A target volume per atom among crystals that contain nitrogen

Among 9 crystals that contain nitrogen, the aim is to find a crystal with a volume per atom of 16.93 Å³, within 0.50 Å³. Each candidate is calculated in turn, using PBE+D3(BJ) in SIESTA 5.4.2.

The table below gives the mean atomic mass of each candidate, which is available before the search begins.

\begin{tabular}{lr}
\hline
candidate & mean atomic mass (u) \\
\hline
Zn3AlGaN4 (Cc) & 38.8 \\
B3P2N (Imm2) & 18.1 \\
MgGeN2 (R3m) & 31.2 \\
AlB3N4 (P-43m) & 14.4 \\
In2IN (R3m) & 92.6 \\
In2NCl (R3m) & 69.8 \\
GaBAsN (P-6m2) & 42.4 \\
MgGeN2 (Pna2\_1) & 31.2 \\
Al3BN4 (P-43m) & 18.5 \\
\hline
\end{tabular}

For crystals that contain nitrogen, a higher mean atomic mass has mostly been found together with a larger volume per atom in earlier results. The search uses this to decide which candidate to calculate next.

1. Beginning with B3P2N, the workflow obtains a volume per atom of 9.57 Å³.
2. Since the result lies below the target, a crystal with a higher mean atomic mass is taken next: GaBAsN, at 42.4 u, which gives 17.09 Å³.

Since the result lies within the tolerance around the target of 16.93 Å³, this crystal is the one sought, and the search is complete.